Finding the biaxial strain in the (0001) plane at which AgHF2 (R-3m) reaches a given volume per atom

Here it is shown how the biaxial strain in the (0001) plane can be found at which the volume per atom of AgHF2 (R-3m) equals 14.525 Å³ to within 0.020 Å³. Each run is a calculation with PET-OMat-S+D3(BJ) in UPET. Runs are restricted to a fixed set of settings, namely -1, 0, +1 and +2 %.

The search is started at 0 %, where 14.418 Å³ is obtained. A value that is too low has been obtained. As stretching a crystal usually gives it more volume, the next run is made at +1 %. This run yields 14.525 Å³. This is within the tolerance, so the search is complete.